## Which biaxial strain in the (001) plane sets the volume per atom of WSi2 (I4/mmm) to a given value

Question: at what biaxial strain in the (001) plane does the volume per atom of WSi2 (I4/mmm) reach 13.53 Å³, within 0.02 Å³? I answered this with PBEsol calculations in GPAW. The setting can only take the values -1, -0.5, 0, +0.5 and +1 %.

I began at 0 % and got 13.41 Å³. The value so far is too low. Since stretching a crystal usually gives it more volume, the next setting to try is +1 %, which gives 13.63 Å³. A straight line through the last two runs hits the target at about +0.55 %. The nearest available setting is +0.5 %, which gives 13.52 Å³. That is within the tolerance of the target, so the search stops here after three runs.